Here the strain along [010] under uniaxial stress is varied until the mean nearest-neighbour distance of Zr3HfSe12 (Cm) lies within 0.0008 Å of 2.5309 Å. Every run uses HSE06+D3 and the program VASP. It should be borne in mind that the computations are limited to -3, -1.5, 0, +1.5 and +3 %.

We begin at 0 % and obtain 2.5231 Å. Our value is too low at this stage. Since stretching a crystal usually moves its atoms apart, the next setting to try is +1.5 %, and it gives 2.5271 Å. A straight line through the last two runs reaches the target at about +2.9 %. The nearest available setting is +3 %, which gives 2.5312 Å. This meets the target of 2.5309 Å within the tolerance, and the search ends after three runs.